The aim here is to find the share of Te replaced by Se for which SrTe (rock salt) has a band gap of 2.16 eV, to within 0.02 eV. Calculations were carried out with Elk at the PBE level. The structures employed here were taken from earlier relaxations performed with PBEsol. Runs are available at 0, 25, 50, 75 and 100 % and at no other settings.

A calculation at 50 % gives a value of 1.83 eV.

The result is under the target. A second calculation at 75 %, performed to find out which direction to follow, gives 2.00 eV.

A linear estimate based on the last two points places the target near 99 %. We therefore ran at 100 %, the closest setting available, and obtained 2.16 eV.

This lies within the tolerance, and the search ends here.